We ask what share of Se replaced by S brings the density of Pb2TeSe (Cm) to 8.12 g/cm³, allowing a deviation of 0.01 g/cm³. The answer is sought through calculations with PBEsol in VASP 6.6.1. At our disposal are runs at the settings 0, 33.3, 66.7 and 100 % and at no others, and it is within this set that the answer has to be found.

We begin at 66.7 %, where the calculation gives 8.20 g/cm³. Being too high, this calls for a change of setting, but its direction cannot be told from one run. A second run at 33.3 % gives 8.28 g/cm³.

Since the last change took the result further from the target, the next setting, 100 %, lies on the opposite side. It yields 8.12 g/cm³. That is close enough to 8.12 g/cm³, so no further run is needed.